**Finding the strain along [010] under uniaxial stress at which SrSnO3 (Pnma) has a desired mean nearest-neighbour distance**

The aim was to find the strain along [010] under uniaxial stress at which SrSnO3 (Pnma) attained a mean nearest-neighbour distance of 2.1830 Å within 0.0005 Å. Calculations were performed with PBE in Quantum ESPRESSO 7.5. Only the settings -1, 0, +1 and +2 % were available for the calculations.

At 0 %, the initial run resulted in 2.1784 Å. Because stretching a crystal usually moves its atoms apart and the last result was too low, the search proceeded to +2 %. This run gave 2.1831 Å. With this value within the tolerance, the search ended. Interpolating between the runs gave about +1.96 % as the setting for exactly 2.1830 Å.